The aim of this part was to find the biaxial strain in the (0001) plane at which the mean nearest-neighbour distance of WSeS (P3m1) reached 2.473 Å, within 0.001 Å. To answer this, calculations were run with PBE+D3(BJ) in VASP. Runs were possible only at the settings 0, +0.8, +1.6 and +2.4 %, so the calculations were limited to these values.

I started at 0 %, which gave 2.462 Å. At this point the value was too low. From physics, stretching a crystal usually moves its atoms apart. Following this, +0.8 % was run next and gave 2.467 Å. From a straight line through the two most recent runs, the target lay at about +1.76 %. The next run was made at +1.6 %, the nearest available setting, and gave 2.473 Å. The result was within the tolerance, and the search ended here after three runs.